Which of these 12 crystals that contain aluminium has a formation energy of -2.8857 eV/atom, give or take 0.1000 eV/atom? We go through them one by one, computing the formation energy with MACE-MPA-0+D3(BJ) in MACE. The earlier calculations give us the mean nearest-neighbour distance of every candidate, as the table shows:

| candidate | mean nearest-neighbour distance (Å) |
|---|---|
| Sr2NbAlO6 (Fm-3m) | 2.0901 |
| Al2Ga4Sb3P3 (P-4m2) | 2.4469 |
| AlGa3O6 (R3) | 1.9109 |
| Al2O3 (R-3c) | 1.8611 |
| AlIn2AsP2 (P3m1) | 2.4949 |
| Li2LaAlO4 (C2/m) | 1.9163 |
| Al4TeSe2S (P3) | 2.4257 |
| AlGaCu2O4 (R-3m) | 1.8869 |
| ScAl2InN4 (Pmmm) | 2.1552 |
| ScAlN2 (R-3m) | 2.1082 |
| Sc3Al4GaN8 (Cm) | 1.9300 |
| Al3InO6 (R3) | 1.8974 |

We lean on earlier results for crystals that contain aluminium here, which show that those with a larger mean nearest-neighbour distance mostly also have a higher formation energy.

The first calculation is for Li2LaAlO4, and the result is -2.6645 eV/atom. The value lies above the target. A crystal with a smaller mean nearest-neighbour distance should help, so Al2O3 (1.8611 Å) is next, giving -3.2616 eV/atom. A straight line through the last two results puts the target at a mean nearest-neighbour distance of about 1.8959 Å. Among the candidates left, Al3InO6 comes nearest with 1.8974 Å, and it gives -2.8434 eV/atom. So the search stops here, since this crystal is the one we were after, found after three runs.